Which biaxial strain in the (0001) plane gives CaY2CrO6 (R-3) the volume per atom we want?

Here the task is to tune the biaxial strain in the (0001) plane until the volume per atom of CaY2CrO6 (R-3) is 12.53 Å³, within 0.03 Å³. The runs are done with PET-OMat-S in UPET. The available runs cover -3, -2, -1 and 0 %, and no other settings.

The first run, at -2 %, gives 12.71 Å³.

At this point the result is too high, and stretching a crystal usually gives it more volume. The search therefore continues with -3 %, which yields 12.51 Å³. That meets the target of 12.53 Å³ within the tolerance, and the search ends.